We look for the share of Al replaced by B that brings the longitudinal speed of sound of AlAs (zinc blende) to 6.9 km/s (tolerance 0.1 km/s), calculating with PBEsol in VASP 6.6.1. Keep in mind that runs are restricted to 0, 25, 50, 75 and 100 %.

At 50 %, the result is 6.4 km/s. That falls short of the target. A second run at 25 % should show the direction, and it gives 6.1 km/s.

Drawing a straight line through the last two results gives roughly 92 %. The nearest setting we can use is 100 %, and it gives 7.7 km/s. Now the target is bracketed by 50 % and 100 %. A run at 75 % gives 6.9 km/s. That matches 6.9 km/s within the tolerance, so no more runs are needed.